A target band gap among crystals that contain fluorine

For 8 crystals that contain fluorine, r2SCAN+D3(BJ) calculations in GPAW determine the band gap one crystal at a time until one matches 8.00 eV within 0.30 eV. Before these calculations, we relax all crystal structures with r2SCAN.

The following table gives the known mean atomic mass for all candidates.

```
candidate  structure  mean atomic mass (u)
K2TeOF4         Cmcm                  37.2
CaF2            Pnma                  26.0
KClF4         I4/mcm                  25.1
NaHgF2          R-3m                  65.4
LiAg2F4       spinel                  42.7
NaHF2           R-3m                  15.5
LiAu2F4       spinel                  68.1
KBrF4         I4/mcm                  32.5
```

The search draws on a trend from earlier results: crystals that contain fluorine with a higher mean atomic mass mostly have a smaller band gap.

The first candidate is KClF4, with a band gap of 4.02 eV.

Since the value is too low, we move to a lower mean atomic mass and calculate NaHF2 (15.5 u), which yields 7.86 eV.

The result falls within the tolerance of the target, so this crystal is the one sought, found after two runs.